For MgGeP2 (I-42d), the formation energy depends on the share of P replaced by As. Runs with MACE-MPA-0 in MACE find the share of P replaced by As that gives −0.287 eV/atom, within 0.003 eV/atom. Calculations can be done at 0, 25, 50, 75 and 100 % and at no other setting.

Start at 75 %. The run gives −0.279 eV/atom. Above the target. One point gives no direction. Second run at 25 %: −0.307 eV/atom. From the last two runs, a straight line puts the target at about 61 %. At 50 %, the closest setting, the run gives −0.288 eV/atom. This matches −0.287 eV/atom within the tolerance. The search stops after three runs.